At what shear strain between [1-100] and [11-20] does HfB2 (P6/mmm) reach a mean nearest-neighbour distance of 2.0320 Å, within 0.0020 Å? Calculations with r2SCAN in the unnamed plane-wave code can answer that, as follows. Of all the settings one might want, only 0, +1.5, +3 and +4.5 % can actually be computed.

The first calculation is at 0 % and yields 2.0444 Å. At an end of the range, the first value was too high. There is nothing further out to try, so the search steps inward to +3 %, where the value is 2.0218 Å.

Drawing a straight line through the last two points puts the target near +1.6 %. I used +1.5 %, the closest available setting, and got 2.0330 Å. This result is close enough to 2.0320 Å, and the search ends after three runs.

To keep track, this table collects each run mentioned above in chronological order.

```
strain (%)	mean nearest-neighbour distance (Å)
0	2.0444
3	2.0218
1.5	2.0330
```